Search for a specified effective electron mass among crystals of space group R3m

Among 12 crystals of space group R3m, a crystal with an effective electron mass of 0.481 mₑ within 0.010 mₑ is sought. The effective electron mass is obtained for one candidate after another from LDA calculations in VASP.

The candidates and their minimum direct gap, as obtained in earlier calculations, are listed in the table below.

| candidate | minimum direct gap (eV) |
|---|---|
| MgGaInO4 | 2.4 |
| GaInCdO4 | 0.7 |
| AlGa4P5 | 1.7 |
| BN | 4.6 |
| Al2Ga2In3P7 | 0.9 |
| Cs2In2Br3F3 | 2.8 |
| AlGa4N5 | 2.2 |
| ZnSiN2 | 0.9 |
| Al4AsP3 | 2.1 |
| AlGa4As5 | 0.7 |
| Ga7AsP6 | 1.3 |
| Al5Sb2As2P | 0.5 |

Earlier results for crystals of space group R3m show that those with a larger minimum direct gap mostly have a larger effective electron mass. This guides the choice of the next candidate.

Starting with MgGaInO4, the calculation yields an effective electron mass of 0.255 mₑ. To raise the result, the next crystal has a larger minimum direct gap: BN, at 4.6 eV. Its calculation gives 0.487 mₑ. This is the crystal in question, and no further candidates are examined.